Here's the question: at which share of S replaced by Te does the lattice parameter a of InS (single layer) reach 3.97 Å, to within 0.02 Å? We answer it with PBEsol calculations in VASP 6.6.1. Our options for the calculation are 0, 25, 50, 75 and 100 %. Any answer has to be one of these.

At 75 %, the first calculation comes out at 4.18 Å.
Too high, then. With a single point there's no telling which direction helps, so we try 100 % and get 4.29 Å.
If the change were linear, the target would be at about 27 %. Nearest to that is 25 %, and the run there gives 3.97 Å.
That is within the tolerance, so we stop.